Among 11 crystals that contain lanthanum, we look for one with a band gap of 2.465 eV, within 0.100 eV. The band gap is calculated with PBE using Quantum ESPRESSO, for one candidate after another. Before these calculations, the structures had been relaxed with another method, PBEsol.

For each candidate we already know the mean atomic mass, as the following table shows.

```
candidate                  mean atomic mass (u)
LaAl2BiO6 (I-42m)                         49.78
La2SnPbO6 (R-3)                           69.97
LaSc2BiO6 (I-42m)                         53.38
LaIr2 (cubic Laves)                      174.45
LaIn2N3 (P-3m1)                           68.43
La2MgO4 (I4/mmm)                          52.30
La3Al2RuO9 (P4/mmm)                       47.72
KLaHf2O6 (P4/mmm)                         63.10
LaScAl2O6 (I-42m)                         33.38
LaScO3 (P3m1)                             46.37
LaAlO3 (cubic perovskite)                 42.78
```

For crystals that contain lanthanum, a higher mean atomic mass has mostly gone together with a smaller band gap in earlier results. We use this to decide which candidate to try.

1. The first candidate is LaScO3, with a band gap of 3.595 eV.
2. Too high. La2SnPbO6, with a higher mean atomic mass of 69.97 u, comes next. It yields 2.428 eV.

Since the result lies within the tolerance of the target, this is the crystal we were searching for.